The aim here is to find the biaxial strain in the (0001) plane at which Al6PN5 (P3m1) has an in-plane stress of 3.750 GPa to within 0.700 GPa. We address this with r2SCAN in the unnamed code. Runs are available at -2, -1, +1 and +2 % and at no other settings.

A first run at -1 % returns -3.241 GPa. The value so far is too low. Since more stretching needs more tensile stress, the next run moved to +2 %, which gave 6.635 GPa.

Following a straight line through the two most recent runs, we expect the target around +1.1 %. At +1 %, the nearest available setting, we obtain 3.429 GPa. This meets the target of 3.750 GPa within the tolerance, which concludes the search.

We list the complete sequence of runs below, from first to last.

| strain (%) | in-plane stress (GPa) |
|---|---|
| -1 | -3.241 |
| 2 | 6.635 |
| 1 | 3.429 |